Which biaxial strain in the (001) plane gives MnCl2 (R-3m) a band gap of 1.53 eV? The tolerance is 0.01 eV. Runs with rVV10 in VASP settle this. The permitted settings are -3.6, -2.4, -1.2 and 0 %. Runs at other settings are not possible.

The search starts at −2.4 %. The value there is 1.62 eV.

The result is too high. A second point is needed to find the direction. At −1.2 % the value is 1.70 eV.

The last two runs define a straight line. It meets the target at about −3.8 %. At −3.6 %, the nearest setting, the value is 1.54 eV.

This value counts as a match for the target of 1.53 eV. The search ends here.